Calculations with PBEsol in Quantum ESPRESSO are used to find the pressure at which ZrB2 (P6/mmm) attains a Young's modulus of 609.04 GPa, to within 3.00 GPa. Runs can be carried out at 0, 2.5, 5, 7.5 and 10 GPa, and at no other setting.

At 0 GPa, the initial run gives 551.03 GPa. The value from the first run, made at the end of the available range, is too low. The search accordingly moves to the settings that remain on one side, beginning with 5 GPa, which gives 581.56 GPa. A straight line through the last two runs reaches the target at about 9.5 GPa. The nearest available setting is 10 GPa, which gives 610.83 GPa. The setting 10 GPa satisfies the target, giving 610.83 GPa. In total, three runs were made.